For LaIrP (I4_1md), the biaxial strain in the (110) plane is varied until the density equals 10.062 g/cm³ within 0.010 g/cm³. Each run uses PBEsol in the unnamed code. The settings at which a run can be performed are -2.25, -1.5, -0.75 and 0 %, and no intermediate values are available.

The first run, at 0 %, gives 9.988 g/cm³. With the result too low, the search turns to the side indicated by physics: stretching a crystal usually lowers its density. Accordingly, −1.5 % is run next and returns 10.125 g/cm³. Fitting a straight line to the last two results puts the target near −0.81 %. The run is made at −0.75 %, the nearest available setting, and gives 10.058 g/cm³. The result matches 10.062 g/cm³ within the tolerance. The search ends here.